The aim here is to find the share of In replaced by Al at which the lattice parameter b of GaIn3N4 (Pm) reaches 3.1615 Å, within 0.0200 Å. Calculations with PBE in VASP provide the answer. Runs are available at 0, 33.3, 66.7 and 100 % and at no other settings.

To begin with, a run at 33.3 % gives 3.3673 Å. The result lies above the target. To find out which way to go, a second run is made at 100 %, and it gives 3.1500 Å.

That is within the tolerance, so the search ends there, after two runs. Judging by interpolation between the runs, exactly 3.1615 Å lies at around 96.5 %.